Finding the biaxial strain in the (010) plane that gives Cu2SiSe3 (Cc) the wanted minimum direct gap

For Cu2SiSe3 (Cc), I'm looking for the biaxial strain in the (010) plane that gives a minimum direct gap of 0.575 eV ± 0.008 eV, using r2SCAN-L in VASP. All structures come from an earlier relaxation with r2SCAN. The runs are limited to the following settings: -2.4, -1.6, -0.8 and 0 %.

Run 1 at 0 % comes out at 0.525 eV. First run: an extreme setting, and the value is too low. There is nothing further out in that direction, so the search moves the other way. −1.6 % gives 0.625 eV. The last two runs, joined by a straight line, hit the target at roughly −0.80 %. −0.8 % is the nearest setting I can use, and it gives 0.572 eV. This one is inside the tolerance, and the search ends with three runs.